## Which of the crystals of space group P6_3/mmc has the wanted volume per atom

Among 8 crystals of space group P6_3/mmc, one with a volume per atom of 6.1 Å³, within 0.6 Å³, is wanted. Calculations with BLYP+D4 in VASP 6.6.1 treat one candidate at a time.

For each candidate, the mean atomic mass is known in advance, as listed below.

\begin{tabular}{lr}
\hline
candidate & mean atomic mass (u) \\
\hline
C & 12.0 \\
MoSe2 & 84.6 \\
MoTe2 & 117.0 \\
Ge & 72.6 \\
BN & 12.4 \\
Re & 186.2 \\
Re2C & 128.1 \\
Co & 58.9 \\
\hline
\end{tabular}

For crystals of space group P6_3/mmc, previous results link the two properties. A higher mean atomic mass usually comes with a larger volume per atom. This guides the choice.

A first calculation for MoTe2 gives a volume per atom of 25.3 Å³. Too high a result points to a crystal with a lower mean atomic mass. The choice is C, with 12.0 u. It yields 5.7 Å³. This value is close enough to the target of 6.1 Å³. The search among the crystals ends here.